The question considered here is which of 11 crystals of space group P6_3mc that contain sulfur reaches a volume per atom of 27.3 Å³ to within 0.4 Å³. Calculations in SevenNet with SevenNet-l3i5 address it, candidate by candidate. For all candidates, the mean atomic mass is known in advance and is given below.

| candidate | mean atomic mass (u) |
|---|---|
| Zn2SeS | 60 |
| CuCSN | 30 |
| ZnS | 49 |
| CuS | 48 |
| HgS | 116 |
| MgCd2S3 | 58 |
| Mg2SeS | 40 |
| MgS | 28 |
| Hg2SeS | 128 |
| CdS | 72 |
| Zn3SeS2 | 57 |

As earlier results for crystals of space group P6_3mc that contain sulfur show, those with a higher mean atomic mass mostly have a larger volume per atom as well, and this relationship informs the order in which candidates are examined.

The calculation for CuCSN, taken first, gives 17.5 Å³. This value is too low, so a crystal with a higher mean atomic mass is considered next: HgS, whose mean atomic mass is 116 u. It gives 27.1 Å³. With this result, the crystal sought has been found, the target of 27.3 Å³ having been met after two runs.